We are looking among 10 crystals that contain zinc for one with a band gap of 1.00 eV, give or take 0.06 eV. Candidates are calculated one by one with AM05 in VASP. The geometries were taken as relaxed with PBE, a different method from the one used for these results.

Each candidate's mean atomic mass is known beforehand and is listed here.

| candidate | structure | mean atomic mass (u) |
|---|---|---|
| Zn4SiSnO8 | P2/m | 38 |
| MgZnSiGeO6 | R3 | 29 |
| MnZnO2 | I4_1/amd | 38 |
| Mg2ZnCd3O6 | C2/m | 46 |
| MgZn5O6 | P3m1 | 37 |
| ZnCd5O6 | C2/m | 60 |
| ZnCuSe2 | Pmc2_1 | 72 |
| Mn6Zn2BN | P4/mmm | 49 |
| Zn3CdSe2S2 | P3m1 | 66 |
| MgZnCd4O6 | Cm | 53 |

Within crystals that contain zinc, the band gap is mostly smaller when the mean atomic mass is higher, based on earlier results. We lean on that here.

Our first run is on Mn6Zn2BN, which gives 0.00 eV. Too low. Next is MgZn5O6, whose mean atomic mass is lower at 37 u, and it gives 1.01 eV. This crystal fits the requirement, which wraps up the search after two runs.